Calculations with PBE+D3(BJ) in VASP were used to find the pressure giving MgZnIN (R3m) a mean nearest-neighbour distance of 2.317 Å, within 0.005 Å. Runs were possible only at the following settings: 0, 4, 8, 12 and 16 GPa.

The run at 0 GPa came first and gave 2.390 Å.

So far the value had been too high. It is known that pressure usually brings the atoms closer together. On that basis 4 GPa was chosen next, and it gave 2.362 Å.

The last two runs, joined by a straight line, met the target near 10.4 GPa. The next run used 12 GPa, as near as was available, and gave 2.315 Å.

With this the target was reached within the tolerance. The search took three runs in total.